At which biaxial strain in the (001) plane does the density of WMo (Cmme) come to 15.124 g/cm³ within 0.020 g/cm³? This was determined from a series of PBEsol calculations performed with Quantum ESPRESSO 7.5. Runs are available at -1.5, -0.75, 0, +0.75 and +1.5 % and at no other settings.

Starting at 0 %, we obtain 14.997 g/cm³. Because stretching a crystal usually lowers its density, a result that is too low points towards -1.5 %. The calculation at that setting gives 15.252 g/cm³. The last two values, joined by a straight line, point to about -0.75 %. Since -0.75 % is the closest available setting, it was used next and gives 15.121 g/cm³. This lies within the tolerance, and the search ends here.